# Search over strain along [0001] under uniaxial stress for a target density of MnCo (WC type)

The target was a density of 9.39 g/cm³, within 0.02 g/cm³, for MnCo (WC type), to be reached by choosing the strain along [0001] under uniaxial stress. The calculations were done with r2SCAN in GPAW. Runs were possible only at -3, -1.5, 0, +1.5 and +3 %.

The first calculation was done at +1.5 % and gave 9.22 g/cm³. At this point the result was too low. It is known that stretching a crystal usually lowers its density, so the search moved to 0 %. This gave 9.30 g/cm³.

A straight line through the last two runs reached the target at about -1.7 %. The nearest available setting was -1.5 %, which gave 9.38 g/cm³. That value was close enough to 9.39 g/cm³, and the search stopped there, having taken three runs.

The table below lists all runs described above, in the order in which they were made.

| strain (%) | density (g/cm³) |
|---|---|
| 1.5 | 9.22 |
| 0 | 9.30 |
| -1.5 | 9.38 |